## Screening crystals of space group Cmmm that contain nitrogen for a chosen Young's modulus

Our task is to find, among 12 crystals of space group Cmmm that contain nitrogen, a crystal whose Young's modulus equals 354.7 GPa within 8.0 GPa. Calculations with PET-OMat-S in UPET 0.3.1 are carried out for one candidate at a time. Earlier calculations provide the formation energy for every candidate. These values are collected below.

```
candidate	formation energy (eV/atom)
ZrHfTi2N2	-1.3168
TaNb3N4	-0.9122
ZrMo3N4	-0.5583
Hf2TiVN4	-1.5769
VBrN	-0.3949
ZrHfTi2N4	-1.7562
Hf3MoN4	-1.4398
ZrCr3N4	-0.7679
Sc4AlGaN6	-1.4508
ZrHfNb2N4	-1.3710
Ti2Ta2CN	-0.8394
Cd2Co2N	0.3362
```

Earlier results for crystals of space group Cmmm that contain nitrogen show that those with a higher formation energy mostly have a lower Young's modulus. This guides the choice of the next candidate. We begin with Sc4AlGaN6, for which the calculation gives 339.1 GPa. The value lies below the target, which points to a crystal with a lower formation energy. For Hf2TiVN4, with −1.5769 eV/atom, the result is 337.8 GPa. The rule of thumb fails for Hf2TiVN4, whose result lies further from the target. Other factors besides the formation energy must play a part. We continue the search. As the result is too low, we proceed to ZrHfTi2N4, whose formation energy of −1.7562 eV/atom is lower. The calculation gives 351.1 GPa. The target is met by ZrHfTi2N4, at 351.1 GPa. In all, three runs were needed.